Adjusting pressure to reach a target density for TiMoSe4 (Pmma)

Search over pressure for TiMoSe4 (Pmma): the density should come to 6.31 g/cm³ within 0.02 g/cm³. Calculations: PBE+D3(BJ), VASP. Calculations can be done at 0, 1, 2 and 3 GPa only.

At 3 GPa the calculation gives 6.63 g/cm³. The last result is too high, and pressure raises the density. The next run therefore uses 1 GPa and gives 6.42 g/cm³. A straight line through the last two runs reaches the target at about 0.0 GPa. Nearest available setting: 0 GPa, giving 6.30 g/cm³. That lies close enough to the target of 6.31 g/cm³, and the search stops here after three runs.

The full set of runs follows, in order of execution.

```
pressure (GPa)  density (g/cm³)
3                          6.63
1                          6.42
0                          6.30
```